Using PBE in VASP, I search for the thickness of a film with (11-20) faces that gives In2SbP (P3m1) a minimum direct gap of 0.535 eV, with a tolerance of 0.070 eV. Runs are possible at 4.4, 8.9, 13.3 and 17.8 Å, and at no settings outside this list.

Starting at 4.4 Å, I get 1.641 eV.
Because the first run, at the end of the range, gave a value that was too high, I could only move in one direction. I chose 8.9 Å and obtained 0.973 eV.
Still short of the target, I go further in the same direction, to 13.3 Å, which gives 0.486 eV.
The run at 13.3 Å meets the target of 0.535 eV with 0.486 eV, after three runs in total.